## Which of the crystals that contain antimony has the wanted Debye temperature

One at a time, 10 crystals that contain antimony are calculated with SevenNet-l3i5 in SevenNet 0.13.0 until one has a Debye temperature of 160 K, within 9 K. Each candidate's mean atomic mass is known beforehand. The values are as follows.

| candidate | structure | mean atomic mass (u) |
|---|---|---|
| AuPdSnSb | P3m1 | 136.0 |
| Na2Ca6BiSbO12 | R-3 | 36.8 |
| Pb2SbAs3O12 | P312 | 52.9 |
| GaIn2Sb3 | P3m1 | 110.8 |
| GeSb2O6 | R3 | 45.8 |
| Ba2Sb2O5 | P2_1/c | 66.5 |
| YCd4SbO4 | P4/mmm | 72.4 |
| InAg9SnSb | P4mm | 110.5 |
| CoNiSbAs | P3m1 | 78.6 |
| AlInSbN | R3m | 69.4 |

For crystals that contain antimony, earlier results link a higher mean atomic mass with a lower Debye temperature in most cases. That trend steers the choice of candidate.

Pb2SbAs3O12 is calculated first and gives 379 K. Above the target, so the search moves to a higher mean atomic mass. AuPdSnSb, with 136.0 u, gives 148 K. Too low. The next candidate should have a lower mean atomic mass, so GaIn2Sb3 (110.8 u) is tried. It gives 164 K. This is the crystal that was looked for, so the search ends here.